Adjusting biaxial strain in the (001) plane to reach a target in-plane stress in Sr3HfTi2O9 (Cmmm)

The aim is to find the biaxial strain in the (001) plane at which the in-plane stress of Sr3HfTi2O9 (Cmmm) reaches 3.71 GPa, within 0.70 GPa, using MACE-MPA-0 calculations in MACE. We can run the calculations at -2, -1, +1 and +2 %, and at no other settings.

The search begins at -2 %, which gives -8.00 GPa. The value so far is too low. Because more stretching needs more tensile stress, the next run uses -1 %, which gives -3.76 GPa. Following a linear estimate from the last two results, the target lies near +0.8 %, so the next run is at +1 %. It gives 3.34 GPa. This lies within the tolerance, so the search ends here.

The table below lists every run described above, in the order in which it was made.

| strain (%) | in-plane stress (GPa) |
|---|---|
| -2 | -8.00 |
| -1 | -3.76 |
| 1 | 3.34 |